Problem: at which biaxial strain in the (0001) plane does the strain normal to the plane of TiMnO3 (R3c) reach 1.1 %, within 0.2 %? Calculations with rigid-ion Morse in LAMMPS 22 Jul 2025 answer this. Results can be obtained for -3, -1.5, +1.5 and +3 %, and for no other settings.

A first calculation at +3 % yields -2.2 %. Next step: -1.5 %, chosen because the value is too low and a crystal that is stretched in a plane usually gets thinner across it. This run gives 1.2 %. That result is close enough to the target of 1.1 %, and the search stops after two runs. For exactly 1.1 %, interpolation between the runs suggests about -1.37 %.